## Selecting from crystals that contain arsenic by transverse speed of sound

The aim is to find, among 14 crystals that contain arsenic, one with a transverse speed of sound of 3.3 km/s (tolerance 0.1 km/s). Each candidate is calculated in turn with PBE+D3 in SIESTA. Below are the mean nearest-neighbour distances of the candidates, as found in earlier calculations.

\begin{tabular}{lrr}
\hline
candidate & structure & mean nearest-neighbour distance (Å) \\
\hline
GaAs & zinc blende & 2.4916 \\
ZnGeAs2 & I-42d & 2.4631 \\
ZnSnAs2 & I-42d & 2.5162 \\
AlInAs2 & P-4m2 & 2.5364 \\
Ga3SbAs2 & I-4m2 & 2.5348 \\
Al3As2P & Imm2 & 2.4143 \\
Li4AsH & I4\_1/a & 1.9356 \\
Ga2AsP & P-4m2 & 2.4185 \\
AlAs & zinc blende & 2.4804 \\
AlGaSbAs & P3m1 & 2.5449 \\
Ga4AsP3 & P-43m & 2.4012 \\
Ga4As3P & P-43m & 2.4358 \\
InAs & zinc blende & 2.6742 \\
K4ZnAsP & R3m & 2.8609 \\
\hline
\end{tabular}

The choice is guided by earlier results for crystals that contain arsenic: where the mean nearest-neighbour distance is larger, the transverse speed of sound is mostly lower. The search begins with AlInAs2, at 2.6 km/s. Below the target, hence Ga4AsP3 next, whose mean nearest-neighbour distance of 2.4012 Å is smaller. Result: 3.4 km/s. The target, 3.3 km/s, is met within tolerance, so the search ends with this crystal after two runs.